The aim is to identify, among 9 crystals that contain gallium, one with a band gap of 1.21 eV within 0.08 eV, and to this end the candidates are calculated one at a time with GLLB-SC in GPAW 26.7.0. The calculations start from crystal structures that had already been relaxed with r2SCAN.

Each candidate's mean atomic mass is available beforehand and is given in the following table.

| candidate | mean atomic mass (u) |
|---|---|
| GaBAs2 (R3m) | 57.6 |
| SrGa2Te4 (Cccm) | 105.4 |
| Al2GaInN4 (Cm) | 36.8 |
| Ga2InAs3 (Cmc2_1) | 79.8 |
| GaTlS2 (I4/mcm) | 84.6 |
| GaTlTe2 (I4/mcm) | 132.3 |
| Al2GaP3 (P3m1) | 36.1 |
| GaTlSe2 (I4/mcm) | 108.0 |
| GaInS3 (C2/m) | 56.1 |

The choice of candidates is guided by earlier results for crystals that contain gallium, in which the band gap is mostly smaller where the mean atomic mass is higher.

Starting with Al2GaP3, the calculation gives a band gap of 2.68 eV. The result is too high, so a candidate with a higher mean atomic mass is needed, and GaTlS2, at 84.6 u, gives 1.79 eV. From a straight line through the last two results, the target should correspond to a mean atomic mass of roughly 116.2 u, and the nearest remaining candidate, GaTlSe2 with 108.0 u, gives 1.42 eV. Drawing a straight line through the two most recent results places the target near a mean atomic mass of 121.3 u, so GaTlTe2, the closest of those left at 132.3 u, is calculated next and yields 1.21 eV. With this result, the crystal in question is identified as the one that was sought, after four runs in total.